For SiS2 (CdI2 type) I wanted the biaxial strain in the (0001) plane at which the minimum direct gap reaches 1.898 eV, within 0.007 eV. I searched for it with LDA calculations in FLEUR. I took the crystal structures as relaxed with HSE06+D3 and did not relax them again. Runs can be done at -1.5, 0, +1.5 and +3 % and at no other setting.

The search began at +3 %, with a result of 1.764 eV. My first run used a setting at one end of the available range, and its value was already too low. That left only the settings on one side, so I ran 0 % next, which gave 1.854 eV. A linear estimate from the last two runs points to about −1.5 %. I used −1.5 %, the closest available setting, and it gave 1.899 eV. Since this lies within the tolerance, no further runs were needed. The search took three runs in total.

All runs mentioned so far are listed below in the order in which they were run.

| strain (%) | minimum direct gap (eV) |
|---|---|
| 3 | 1.764 |
| 0 | 1.854 |
| −1.5 | 1.899 |